### Finding the biaxial strain in the (001) plane that gives NaBr (rock salt) the wanted density

This page tracks a search: what biaxial strain in the (001) plane brings the density of NaBr (rock salt) to 2.93 g/cm³, to within 0.01 g/cm³? The calculations use PW91 in VASP 6.6.1. Only 0, +1.5, +3 and +4.5 % are available as settings for the runs.

Starting at +1.5 %, we obtain 3.06 g/cm³. With the value too high, we turn to +4.5 %, because stretching a crystal usually lowers its density. This run gives 2.93 g/cm³. The result falls within the tolerance, and we stop after two runs.